Calculations with evGW0@r2SCAN in VASP 6.6.1 are carried out at several values of the pressure until the band gap of Cl (Cmce) lies within 0.080 eV of 5.819 eV. The calculations start from structures relaxed beforehand with HSE06+D3. Runs can be performed only at 0, 1.5, 3 and 6 GPa.

Starting at 0 GPa, one obtains 6.986 eV.

At the extreme setting used first, the value was too high. This leaves only the settings on one side to be tried. The run at 3 GPa gives 5.833 eV. That result lies within the tolerance, and the search is complete.